The pressure at which the volume per atom of Ga2Cu2Se3S (C2) reaches 19.947 Å³, within 0.050 Å³, is sought by calculations with r2SCAN in the unnamed code. Runs are restricted to 0, 1, 2, 3 and 4 GPa.

A value of 20.955 Å³ results from the initial run at 0 GPa. Because pressure lowers the volume per atom, and the value so far is too high, the search was moved to 2 GPa. A value of 20.428 Å³ was found.

A straight-line estimate through the last two points gives about 3.8 GPa. The nearest available setting is 4 GPa, and it yields 19.964 Å³. This is within the tolerance, and the search ends after three runs.